Pressure needed to reach a target minimum direct gap in SiGe (zinc blende)

At which pressure does the minimum direct gap of SiGe (zinc blende) reach 2.406 eV, within 0.030 eV? This is answered here by calculations with r2SCAN in the unnamed code. Keep in mind that runs exist only for 0, 2, 4 and 6 GPa, so the answer must be one of these settings.

The first run, at 6 GPa, gives 2.747 eV.

The search began at one boundary of the settings, where the value proved too high. Moving to the only side left, it tries 2 GPa and finds 2.400 eV.

The value is within the tolerance, which completes the search after two runs.

For reference, interpolating between the runs gives about 2.07 GPa as the setting for exactly 2.406 eV.